### Solving for pressure: the effective hole mass of SnS2 (Fd-3m)

We look for the pressure that brings the effective hole mass of SnS2 (Fd-3m) to 0.85 mₑ within 0.01 mₑ, using GLLB-SC in GPAW. A relaxation with HSE06 provides the crystal structures used here. The set of possible settings consists of 0, 1, 2 and 3 GPa and nothing in between.

The search begins at 0 GPa, which gives 0.94 mₑ. We start at the end of the available settings, and the value comes out too high. The remaining settings all lie on one side, so we take 1 GPa next and find 0.89 mₑ.

The last two runs, joined by a straight line, reach the target near 1.8 GPa. The run at 2 GPa, the nearest setting, returns 0.85 mₑ. The result meets the target 0.85 mₑ within the tolerance, and we stop here after three runs.